# Minimum direct gap across a set of crystals of three elements

The aim is to find, among 13 crystals of three elements, one with a minimum direct gap of 3.29 eV within 0.20 eV. Candidates are calculated one after the other with PBE0 in VASP 6.6.1. The geometries were taken from an earlier relaxation with PBEsol.

The table below gives the known mean atomic mass of every candidate.

```
candidate         structure  mean atomic mass (u)
Ga2SbP                P-4m2                  73.0
HfSiO4                F-43m                  45.1
LaAlO3                 R-3c                  42.8
In4SbAs3               P3m1                 100.7
CaAuAs             P6_3/mmc                 104.0
Sc2PbS4                Pnma                  60.8
LaNbO4                P-4m2                  49.3
GaAlN2                P-6m2                  31.2
Zn7Se6S                Imm2                  68.8
SrSnO3     cubic perovskite                  50.9
Na6BiSb               P-6m2                  58.6
Mg4AsI5               P-62m                  80.7
HfTiO4               P2_1/m                  48.4
```

Among crystals of three elements, a higher mean atomic mass has mostly gone with a smaller minimum direct gap in earlier results, and the search uses this as a guide.

The search begins with LaAlO3. Its minimum direct gap is 6.33 eV.

This is too high, so a crystal with a higher mean atomic mass is next: Ga2SbP, with a mean atomic mass of 73.0 u. It gives 1.57 eV.

From a straight line through the two latest results, the target corresponds to a mean atomic mass of roughly 62.1 u. Among the remaining crystals, Sc2PbS4 (60.8 u) is closest. Its result is 3.33 eV.

This crystal meets the target of 3.29 eV within the tolerance, and the search stops.